Task: set the thickness of a film with (11-20) faces so that the density of states near the Fermi level of FeCo (WC type) is 1.079 states/eV per atom, within 0.002 states/eV per atom. Method: PBEsol. Program: GPAW 26.7.0. Calculations can be done at 3.6, 4.8, 6.1 and 7.3 Å and at no other setting.

First run at 3.6 Å. Result: 1.135 states/eV per atom. The value from the first run is too high. That run used an extreme setting, so only one direction is left. We take 6.1 Å next. The result is 1.078 states/eV per atom. The target 1.079 states/eV per atom is met within the tolerance. The search ends here.